Among 10 crystals of space group P3m1 that contain oxygen, one with a band gap of 4.04 eV, within 0.20 eV, is to be found. Candidates are calculated one at a time with MS2 in GPAW. The crystal structures had been relaxed with a different method, PBEsol, before these calculations.

Listed below is the mean atomic mass of each candidate, known beforehand.

| candidate | mean atomic mass (u) |
|---|---|
| YScO3 | 36 |
| ScBiO3 | 60 |
| LaScO3 | 46 |
| LuAlO3 | 50 |
| LuYO3 | 62 |
| MgZn8CdO10 | 41 |
| AlGaCO | 31 |
| LaLuO3 | 72 |
| LaYO3 | 55 |
| LaAlO3 | 43 |

Previous results for crystals of space group P3m1 that contain oxygen indicate that a higher mean atomic mass mostly comes with a larger band gap. Candidates were chosen with this in mind.

1. The search starts with LuYO3, for which a band gap of 4.52 eV is obtained.
2. The value lies above the target. A lower mean atomic mass is therefore sought, and LaYO3, at 55 u, gives 4.32 eV.
3. Linear estimate: a mean atomic mass of about 45 u. Nearest remaining candidate: LaScO3, at 46 u. Result: 3.92 eV.

This crystal is the one sought, and the search ends.